For Al2GaSb3 (P3m1), the question was at which pressure its change in volume per atom would equal -3.1 %, to within 0.4 %. Runs with PET-OMat-S in UPET were made to answer it. The calculations were restricted to the settings 1, 2, 3 and 4 GPa, and no other values were accessible.

The first run, at 3 GPa, gave -5.4 %. The value lay below the target, but one run did not indicate the direction of change. A second run at 2 GPa gave -3.8 %.

The last step had gone the right way but not far enough, so the next run was made further on, at 1 GPa. It gave -2.0 %. The target of -3.1 % lay between the results for 1 GPa and 2 GPa, which were neighbouring settings, but neither result was within the tolerance. The closer of the two was 2 GPa, with -3.8 %. A straight line between the two results reached the target at about 1.6 GPa.